Finding the biaxial strain in the (001) plane that gives NiWO4 (P2/c) the volume per atom we want

We want to find the biaxial strain in the (001) plane at which NiWO4 (P2/c) has a volume per atom of 11.32 Å³, give or take 0.02 Å³. To get there, we run PET-OMat-S in UPET 0.3.1. The runs are limited to -1.5, -0.75, 0, +0.75 and +1.5 %, with nothing in between.

Our first run is at -1.5 %, and it comes out at 11.00 Å³. We know that stretching a crystal usually gives it more volume. With the current value too low, the sensible next step is -0.75 %, and that gives 11.10 Å³. The linear estimate from the last two runs puts the target at about +0.90 %. At +0.75 %, the nearest option, we get 11.32 Å³. This result meets the target within the tolerance, and with three runs made, we're finished.